The aim here is to find the pressure that gives ZnSe (zinc blende) a bulk modulus of 75.19 GPa, within 0.70 GPa. All runs use PBEsol, in Quantum ESPRESSO 7.5. The available runs are limited to 0, 1, 2 and 3 GPa.

The first run, at 3 GPa, gives 79.19 GPa. Too high a result at the end of the range leaves only one direction open. The first run gave such a result. The next run therefore uses 1 GPa. It yields 70.36 GPa. A linear estimate from the last two runs puts the target near 2.1 GPa. The closest available setting is 2 GPa, which gives 74.88 GPa. This meets the target of 75.19 GPa within the tolerance. The search is complete.

The following table gives every run in this section, in the order in which it was carried out.

```
pressure (GPa)  bulk modulus (GPa)
3                            79.19
1                            70.36
2                            74.88
```